Calculations with vdW-DF-cx, run in SIESTA, are used here to find the strain along [001] under uniaxial stress that brings the minimum direct gap of KNaAl2Te4 (I422) to 1.505 eV within 0.004 eV. Not every setting is open to calculation. Runs can be carried out at -3, -1.5, 0, +1.5 and +3 % only.

The first run, at -3 %, gives 1.569 eV. With the first run at a limit of the range and its value too high, the remaining candidates all lie on one side. Trying 0 % next gives 1.528 eV. Going by a straight line through the last two runs, the target should be near +1.7 %. The nearest setting, +1.5 %, produces 1.505 eV. With that, the target of 1.505 eV is met within the tolerance after three runs.